Among 11 crystals of space group Pmma, a crystal with a density of 8.257 g/cm³, within 0.200 g/cm³, is sought. Each candidate is calculated in turn with PBEsol using VASP 6.6.1.

The table below gives the known mean atomic mass of each candidate.

| candidate | mean atomic mass (u) |
|---|---|
| ScHfGa4 | 83.72 |
| YZrNO2 | 45.23 |
| CsAuTe | 152.49 |
| CoNiP2 | 44.89 |
| Pb2TeSe | 155.24 |
| SbTe2I | 125.97 |
| Ti2SiGe | 49.11 |
| AgAuSn2 | 135.56 |
| AgRu | 104.47 |
| BaSrTi2O6 | 41.67 |
| Co2SiGe | 54.65 |

In earlier results for crystals of space group Pmma, the density is mostly higher when the mean atomic mass is higher. This relation is used to select the next candidate.

For AgRu, the first candidate, the density comes out as 11.491 g/cm³.

This is above the target, so the next candidate has a lower mean atomic mass: BaSrTi2O6, with a mean atomic mass of 41.67 u. It gives 5.653 g/cm³.

The result is too low. The next candidate, ScHfGa4, has a higher mean atomic mass (83.72 u) and gives 8.263 g/cm³.

The search ends here, since this crystal meets the target within the tolerance.